## Band gap of NaBiS2 (R-3m) as a function of biaxial strain in the (0001) plane

Runs with PBEsol in GPAW 26.7.0 are used to find the biaxial strain in the (0001) plane at which NaBiS2 (R-3m) reaches a band gap of 1.18 eV. A deviation of up to 0.01 eV is accepted. Runs are possible only at 0, +0.75, +1.5 and +2.25 %.

First run: at 0 %, the value is 1.36 eV.

The first run at an extreme setting gave a value that was too high. This leaves settings on one side only. We therefore try +1.5 %. The result is 1.24 eV.

The last two runs, joined by a straight line, hit the target near +2.25 %. The closest available setting is +2.25 %, which gives 1.18 eV.

This falls within the tolerance of the target value, 1.18 eV. The search ends after three runs.